# Selecting one of the crystals that contain tellurium by its effective electron mass

This experiment searches 13 crystals that contain tellurium for an effective electron mass of 1.55 mₑ, with a tolerance of 0.02 mₑ. The effective electron mass of each candidate is obtained separately with rev-vdW-DF2 in Quantum ESPRESSO. Values of minimum direct gap from earlier calculations are given for all candidates in the table below.

| candidate | structure | minimum direct gap (eV) |
|---|---|---|
| GeBiSbTe4 | P2_1/m | 0.37 |
| In2TeSe | C2/m | 0.59 |
| WTeSe | Pnnm | 0.87 |
| W4Te7S | Pm | 0.73 |
| Ga4TeSe2S | Cm | 0.84 |
| AlInTeSe | P3m1 | 0.34 |
| Ge8Te2Se5S | Pm | 0.65 |
| Ge5Sn3TeSe7 | Pm | 0.58 |
| CdMoTeO6 | P-42_1m | 3.16 |
| Bi6Te3Se4S2 | P-1 | 0.70 |
| Ge3TeSeS | P3m1 | 0.56 |
| As2Te2Se | R-3m | 0.31 |
| W3MoTe2Se6 | Pmm2 | 0.83 |

Within crystals that contain tellurium, the minimum direct gap and the effective electron mass have so far tended to rise together, those with a larger minimum direct gap mostly having a larger effective electron mass. This informs the selection.

In2TeSe is calculated first, giving an effective electron mass of 0.13 mₑ.

Too low. Moving to a larger minimum direct gap, the search takes CdMoTeO6, whose minimum direct gap is 3.16 eV, and obtains 1.55 mₑ.

This is the crystal that was sought, and the search ends.